## Which strain along [1-100] under uniaxial stress gives AlCu (WC type) the right uniaxial stress

So, for AlCu (WC type): which strain along [1-100] under uniaxial stress brings its uniaxial stress to 2.055 GPa, to within 0.300 GPa? We'll work it out with LDA, using SIESTA. We can only run it at -2, -1, +1 and +2 %, so those are the settings to pick from.

First try: +2 %, which gives 2.686 GPa.

So far the result is too high. The physics helps here: more stretching needs more tensile stress. Following that, we pick +1 %, which comes out at 1.184 GPa. We end up between +1 % and +2 %, two adjacent settings whose results straddle 2.055 GPa. Neither is close enough. If we pick the nearer, that's +2 % at 2.686 GPa, and a straight line between the two results crosses the target at around +1.6 %.